### Debye temperature across crystals that contain silver: search for a target value

The goal is a Debye temperature of 195.6 K, with a tolerance of 10.0 K. We go through 13 crystals that contain silver one at a time and calculate the Debye temperature with MACE-MPA-0 in MACE.

Earlier calculations give the volume per atom of each candidate, as listed below.

```json
[
  {"candidate": "Cu4AgSn", "structure": "C2", "volume per atom (Å³)": 14.6},
  {"candidate": "Co2AgMo", "structure": "P4/mmm", "volume per atom (Å³)": 13.5},
  {"candidate": "In4Ag3", "structure": "I4/mmm", "volume per atom (Å³)": 22.8},
  {"candidate": "Na2AgI3", "structure": "P-3m1", "volume per atom (Å³)": 32.8},
  {"candidate": "AlGa3Ag4O8", "structure": "P-3m1", "volume per atom (Å³)": 12.3},
  {"candidate": "AlAgTe2", "structure": "R3m", "volume per atom (Å³)": 32.0},
  {"candidate": "BeAg2SnSe4", "structure": "I-4", "volume per atom (Å³)": 25.0},
  {"candidate": "NaAg3Ge2S6", "structure": "P1", "volume per atom (Å³)": 23.9},
  {"candidate": "ScAgSi", "structure": "P-62m", "volume per atom (Å³)": 18.0},
  {"candidate": "LiAg3Rh2O6", "structure": "C2/m", "volume per atom (Å³)": 12.9},
  {"candidate": "CoAgSn2", "structure": "P-3m1", "volume per atom (Å³)": 20.1},
  {"candidate": "AgPd", "structure": "P4/mmm", "volume per atom (Å³)": 16.7},
  {"candidate": "Ga3Ag2", "structure": "P-3m1", "volume per atom (Å³)": 19.6}
]
```

Among crystals that contain silver, a larger volume per atom mostly goes with a lower Debye temperature, according to earlier results. The search uses this to choose among the candidates.

We start with ScAgSi, which gives 421.5 K.

To bring the result down toward the target, we choose a larger volume per atom: Na2AgI3 with 32.8 Å³, giving 135.6 K.

A straight line through the last two results puts the target at a volume per atom of about 29.7 Å³. Of the remaining candidates, AlAgTe2 comes nearest (32.0 Å³) and gives 138.4 K.

Too low, so we turn to BeAg2SnSe4, whose volume per atom of 25.0 Å³ is smaller. It gives 197.8 K.

This crystal matches the target of 195.6 K, so no further candidate is needed.